# Picking a crystal from crystals that contain oxygen by its band gap

Which of these 13 crystals that contain oxygen has a band gap of 3.675 eV, within 0.200 eV? I calculated the band gap with PBE in GPAW, one candidate at a time.

The formation energy of each candidate is already known from earlier calculations, and I list it in the table below.

```
candidate           formation energy (eV/atom)
NbInO4 (P2_1/c)                         -2.103
NaNbO2 (P-6m2)                          -1.645
TiRuPb2O6 (P4/mmm)                      -1.589
Sr2ZrGeO6 (C2/m)                        -2.774
Ge2O3 (P2_1/c)                          -1.326
LiNbO3 (P4mm)                           -2.540
LaAuO2 (R-3m)                           -2.166
ScAl2GaO6 (R3)                          -2.773
CaTi2PbO6 (Pmm2)                        -2.702
Hf2TiSiO8 (I-4m2)                       -3.121
Sc2TaNbO8 (Cm)                          -3.018
Sr2TiSnO6 (C2/m)                        -2.656
SrCePdO4 (I4mm)                         -2.080
```

In earlier results for crystals that contain oxygen, the band gap is mostly smaller when the formation energy is higher. This trend guides the choice.

I started with Sr2TiSnO6, which gives 2.811 eV. Since the result is below the target, I picked Sc2TaNbO8, with a lower formation energy of -3.018 eV/atom. Its result is 3.085 eV. Too low. I moved to Hf2TiSiO8, whose formation energy is lower at -3.121 eV/atom, and got 3.698 eV. This crystal fits the target within the tolerance, and I stopped the search after three runs.